Using GPAW with LDA, the Fermi velocity is calculated for one of 12 crystals that contain gallium after another, until one comes within 0.30 ×10⁵ m/s of 3.30 ×10⁵ m/s.

Earlier calculations already give the volume per atom for every candidate, as listed here.

| candidate | volume per atom (Å³) |
|---|---|
| GaTe (rock salt) | 23.70 |
| AlGaRu2 (Heusler) | 13.01 |
| ScGa2 (P6/mmm) | 16.61 |
| ScGaPd2 (Heusler) | 15.13 |
| GaS (NiAs type) | 17.18 |
| GaCo (CsCl type) | 11.26 |
| LiMg2Ga (Heusler) | 17.39 |
| GaSb (NiAs type) | 22.63 |
| TiGaCu2 (Heusler) | 12.72 |
| GaGe (zinc blende) | 22.68 |
| TiGaFe2 (Heusler) | 11.59 |
| GaNi3 (Fm-3m) | 10.69 |

Among crystals that contain gallium, a larger volume per atom has mostly gone with a higher Fermi velocity in earlier results. That is a useful guide for picking the next candidate.

A first calculation for TiGaCu2 yields a Fermi velocity of 5.21 ×10⁵ m/s. Too high. Moving to a smaller volume per atom, the next choice is GaNi3 (10.69 Å³), which yields 3.25 ×10⁵ m/s. This crystal is within the tolerance, and the search is complete.